The aim here is to find at which biaxial strain in the (11-20) plane the mean nearest-neighbour distance of InGaZnO4 (R3m) comes to 1.9624 Å, within 0.0010 Å. I answer this with PBEsol calculations in Quantum ESPRESSO. Calculations can be carried out only at the following settings: -3, -2, -1 and 0 %.

I began at -1 % and obtained 1.9722 Å. The value obtained so far was too high. Since stretching a crystal usually moves its atoms apart, I chose -2 % as the next setting, which gave 1.9626 Å. The result agrees with the target within the tolerance, and the search was complete after two runs.